## Which biaxial strain in the (110) plane puts the mean nearest-neighbour distance of TiN (rock salt) where I want it

Question for this entry: at which biaxial strain in the (110) plane does the mean nearest-neighbour distance of TiN (rock salt) come to 2.1344 Å (within 0.0007 Å)? I answer it with r2SCAN runs in VASP 6.6.1. My runs have to be done at one of 0, +1, +2 and +3 %.

Starting at 0 %, I get 2.1199 Å. Result is too low. From physics, stretching a crystal usually moves its atoms apart. Next I ran +1 %, and it gave 2.1244 Å. The linear estimate from the last two runs is about +3.2 %. I used +3 %, the closest setting, and got 2.1343 Å. Good enough: the result is within tolerance, and I made three runs in total.

I list every run so far below, in the order in which it was made.

| strain (%) | mean nearest-neighbour distance (Å) |
|---|---|
| 0 | 2.1199 |
| 1 | 2.1244 |
| 3 | 2.1343 |